Of 14 crystals that contain oxygen, I want the one whose density is 4.3 g/cm³, within 0.2 g/cm³. Calculations with MACE-MPA-0 in MACE 0.3.16 are done for one candidate at a time. The following table gives the known mean atomic mass for every candidate.

| candidate | structure | mean atomic mass (u) |
|---|---|---|
| LuVO4 | I4_1/a | 48.32 |
| MgSeO | R3 | 39.76 |
| MgWO4 | I4_1/amd | 45.36 |
| KLuTaAlO6 | P4mm | 51.80 |
| CsTlBi2O4 | C2 | 102.41 |
| Sr2TiSnO6 | Fm-3m | 43.78 |
| Ba2CaTi3O9 | Amm2 | 40.16 |
| CaTi2PbO6 | P4/mmm | 43.90 |
| ZrNb2Pb3O9 | P4mm | 69.51 |
| TiSiO4 | P321 | 23.32 |
| Y2ZrO5 | Pnma | 43.63 |
| Na2VBiO6 | R3 | 40.19 |
| SrMgO2 | Cmcm | 35.98 |
| KLaTa2O6 | Fm-3m | 63.59 |

For crystals that contain oxygen, earlier results suggest that a higher mean atomic mass mostly goes with a higher density, and the choice of candidates follows this.

First candidate: TiSiO4, with a density of 2.0 g/cm³. The value falls short, so I move to LuVO4, where the mean atomic mass is higher (48.32 u). It gives 6.9 g/cm³. A straight line through the last two results puts the target at a mean atomic mass of about 35.05 u. Of those left, SrMgO2 comes nearest (35.98 u). It gives 4.2 g/cm³. So this is the crystal that fits the target of 4.3 g/cm³. The search ends after three runs.